Locating the biaxial strain in its plane that yields a desired maximum zone-centre phonon frequency without LO shift for CrCl3 (single layer)

At which biaxial strain in its plane does the maximum zone-centre phonon frequency without LO shift of CrCl3 (single layer) reach 370.3 cm⁻¹, within 0.7 cm⁻¹? We answer this with PBEsol calculations in Quantum ESPRESSO 7.5. Runs can be carried out only at 0, +1, +2 and +3 %, with no intermediate settings.

The search begins at 0 %, with a result of 379.4 cm⁻¹. The first run used a setting at one end of the available range and gave a value above the target, so only settings on one side remain. The next run, at +2 %, gives 370.2 cm⁻¹. No further adjustment is required, as this result meets the tolerance. Between the runs, the exact value of 370.3 cm⁻¹ corresponds to about +1.98 %.